The density of HfCo2 (cubic Laves) was to be brought to 12.102 g/cm³, within 0.006 g/cm³, by choice of the strain along [001] under uniaxial stress. The runs used PET-OMat-S in UPET. Runs were possible only at the following settings: 0, +1, +2 and +3 %.

At +1 %, the first run gave 12.148 g/cm³.
The next setting, +2 %, was chosen on the side indicated by the fact that stretching a crystal usually lowers its density, as the value so far was too high. It gave 12.106 g/cm³.
With this the target was reached within the tolerance. The search took two runs in total.